For La2ScAlO6 (I4/m), we look for the strain along [100] under uniaxial stress at which the uniaxial stress equals 2.43 GPa to within 0.40 GPa. Each run uses MACE-MPA-0 in MACE 0.3.16. The setting can take the values -2, -1, +1 and +2 %, and runs at intermediate settings are not possible.

The first run, at −1 %, gives −2.28 GPa.

So far the result is too low. It is known that more stretching needs more tensile stress. This points to +1 % as the next setting, which yields 2.18 GPa.

The result is close enough to 2.43 GPa, and no further runs are needed.